### Density of states near the Fermi level of FeNi (P4/mmm) as a function of biaxial strain in the (001) plane

The biaxial strain in the (001) plane is varied until the calculated density of states near the Fermi level of FeNi (P4/mmm) comes within 0.007 states/eV per atom of 0.643 states/eV per atom. All runs use rSCAN in VASP. No settings other than -1, 0, +1 and +2 % are accessible to calculation.

The first run, at -1 %, gives 0.575 states/eV per atom. The value from the first run was too low, and that run already used an extreme setting. So the search can only go one way. 0 % comes next and gives 0.600 states/eV per atom. Drawing a straight line through the two latest results gives about +1.7 % for the target. The run is made at +2 %, the nearest available setting, and yields 0.666 states/eV per atom. The straight line through the two most recent points crosses the target at about +1.3 %. A run at +1 %, the nearest available setting, gives 0.629 states/eV per atom. The target value, 0.643 states/eV per atom, falls between the results for +1 % and +2 %, which are neighbouring settings. Neither result lies within the tolerance, and the search therefore found no suitable setting. The setting +1 % comes closest, with 0.629 states/eV per atom, and a linear estimate places the target near +1.4 %.